It is asked which of 16 crystals of two elements has a longitudinal speed of sound of 4.648 km/s, within 0.200 km/s. The longitudinal speed of sound is calculated with PBEsol in VASP for one candidate at a time.

Earlier calculations provide the mean nearest-neighbour distance for every candidate. These values are collected in the following table.

| candidate | structure | mean nearest-neighbour distance (Å) |
|---|---|---|
| MnZn3 | Cu3Au type | 2.64 |
| Ga2Ru | Fddd | 2.55 |
| CoCu | P-3m1 | 2.43 |
| VAg3 | P4/mmm | 2.77 |
| BaSi2 | P6/mmm | 2.73 |
| KW3 | Fm-3m | 2.82 |
| NiSe | zinc blende | 2.27 |
| CdS | NiAs type | 2.72 |
| Pd3Rh | Cu3Au type | 2.72 |
| Mg2C | antifluorite | 2.35 |
| LiPt5 | P6/mmm | 2.69 |
| PbCl2 | Pnma | 2.85 |
| In2Si | antifluorite | 2.88 |
| YB6 | Pm-3m | 1.82 |
| Ga2Mo3 | P4/mbm | 2.52 |
| Co5Pd | P4/mmm | 2.44 |

In earlier results for crystals of two elements, the longitudinal speed of sound mostly falls as the mean nearest-neighbour distance rises, a larger mean nearest-neighbour distance going with a lower longitudinal speed of sound. This trend guides the selection.

The search begins with Ga2Mo3, and its longitudinal speed of sound is found to be 6.085 km/s. The value is too high. The next candidate is therefore BaSi2, whose mean nearest-neighbour distance is larger, at 2.73 Å, and for which 4.703 km/s is obtained. The result lies within the tolerance of the target, so this is the crystal that was looked for, and the search is concluded after two runs.